Biaxial strain in the (0001) plane required for a given band gap of YAlInN3 (P3m1)

At what biaxial strain in the (0001) plane does YAlInN3 (P3m1) have a band gap of 1.24 eV, within 0.02 eV? Calculations with WC in FLEUR answer this. The crystal structures had been relaxed with PBEsol before these calculations. Runs exist for -3, -2, -1 and 0 % only.

Starting at 0 % yields 1.53 eV. Too high a value at the very first setting, which lies at one end of the range, leaves settings on one side only. Of these, -1 % is tried next and gives 1.45 eV. On a straight line through the previous two results the target falls at about -3.6 %. Running at -3 %, the nearest setting, gives 1.23 eV. With that, the result lies within the tolerance, and the search stops after three runs.